## A crystal with a target elastic constant C44 among crystals with the rock-salt structure that contain nitrogen

The aim is to find which of 11 crystals with the rock-salt structure that contain nitrogen has an elastic constant C44 of 146 GPa, within 5 GPa. The elastic constant C44 is calculated for one candidate at a time, with SevenNet-l3i5 in SevenNet 0.13.0.

Earlier calculations give the formation energy of every candidate. These values are collected in the table below.

| candidate | formation energy (eV/atom) |
|---|---|
| TiN | -1.7830 |
| VN | -0.9994 |
| ScN | -1.9551 |
| TmN | -1.8606 |
| HfN | -1.7908 |
| AlN | -1.2792 |
| ZrN | -1.7183 |
| NbN | -0.8970 |
| LaN | -1.3662 |
| InN | 0.2647 |
| YN | -1.7203 |

Among crystals with the rock-salt structure that contain nitrogen, a higher formation energy mostly goes with a lower elastic constant C44, as earlier results show. The search uses this to choose the next candidate.

Beginning with ZrN, the calculated elastic constant C44 is 96 GPa. Since the result is too low, ScN is chosen next for its lower formation energy of -1.9551 eV/atom. It yields 146 GPa. The target was 146 GPa, and this result lies within the tolerance. This crystal is therefore the one that was sought.